The aim was to find which of 13 crystals that contain sulfur had a band gap of 4.430 eV, within 0.100 eV. The band gap was calculated with PBE0@PBE in GPAW 26.7.0, one candidate at a time. The crystal structures had been relaxed beforehand with PBEsol.

The mean atomic mass was already known for every candidate, as listed below.

```
candidate    structure  mean atomic mass (u)
Ag4SO            P-43m                    80
Na2H6SeSO10         P1                    16
Cd3SeS2          I-4m2                    80
MgCd2S3           Imm2                    58
W3MoS12             P4                    65
RbLiS           P4/nmm                    41
Zn3CdTe2S2        Amm2                    78
BaZnSO            Cmcm                    63
SnSeS              R3m                    77
K4SnS4           P-43m                    45
Pb2SeS            P2/m                   131
CsTlP2S6          Imm2                    59
Zn2Cd2Te3S          Cm                    96
```

Among crystals that contain sulfur, a higher mean atomic mass had mostly gone with a smaller band gap in earlier results, and the candidates were chosen accordingly. The first candidate was Zn3CdTe2S2, with a band gap of 2.137 eV. The result fell short of the target, and RbLiS, whose mean atomic mass was 41 u, was chosen for its lower mean atomic mass. It gave 4.695 eV. The linear estimate from the last two results pointed to a mean atomic mass of about 45 u, and K4SnS4, whose mean atomic mass was 45 u, came closest of the remaining crystals. It gave 3.717 eV. The search was stopped at this point. Judged by the results and by the rule behind the search, the crystal sought should have had a mean atomic mass from 41 u to 45 u. None of the untried candidates lay within these bounds. The closest value recorded, 4.695 eV, belonged to RbLiS.